The search looked for a Debye temperature of 359 K, within 10 K, among 9 crystals of space group Cm. Each candidate was calculated in turn in UPET at the PET-OMat-S level.

The volume per atom of each candidate, known from earlier calculations, was as follows.

| candidate | volume per atom (Å³) |
|---|---|
| AlB5P2N4 | 10.75 |
| Sc2Al2GaInN6 | 12.95 |
| Ta2W4C3N3 | 10.69 |
| Al5InSb4As2 | 28.80 |
| Ta2W3MoC6 | 10.85 |
| YSc2Ga2InN6 | 11.89 |
| SiGe8SnC2 | 20.14 |
| In4AsP3 | 27.22 |
| Si3Ge2Pb3C4 | 18.09 |

The search was guided by a trend seen earlier for crystals of space group Cm: where the volume per atom was larger, the Debye temperature was mostly lower.

For the first candidate, Al5InSb4As2, the result was 282 K.

Since the value fell short of the target, the next candidate was In4AsP3, with a smaller volume per atom of 27.22 Å³. Its result was 274 K.

Against expectation, In4AsP3 moved the result away from the target, showing that the volume per atom did not settle the matter. To raise the value, SiGe8SnC2 was calculated next, its volume per atom being 20.14 Å³ and thus smaller. The result was 365 K.

This crystal matched the target of 359 K, and the search was ended after three runs.